Our target is a minimum direct gap of 5.13 eV, within 0.10 eV, among 12 crystals of space group C2/m. The minimum direct gap is calculated one crystal at a time with G0W0@PBE in VASP. The crystal structures had been relaxed beforehand, using PBEsol. We start from the known mean atomic mass of each candidate:

```
candidate    mean atomic mass (u)
Cs2LiGaH4F2                  38.5
HfSi3O8                      32.6
Nb2O5                        38.0
Zr2HfSiO8                    43.1
ZnSiO3                       28.3
HfSi2GeO8                    36.3
Mg2As2O7                     28.2
Mg2CdHg3O6                   71.6
CaMg2Hg3O6                   65.5
ScAlN2                       25.0
GaInN2                       53.1
Sr2PtSeO6                    54.5
```

The choice is guided by earlier results for crystals of space group C2/m, in which those with a higher mean atomic mass mostly have a smaller minimum direct gap. The first candidate is Nb2O5, and its minimum direct gap comes out as 4.37 eV. Since the result is below the target, we pick ZnSiO3, with a lower mean atomic mass of 28.3 u. Result: 5.15 eV. So ZnSiO3 is our crystal, at 5.15 eV, found after two runs.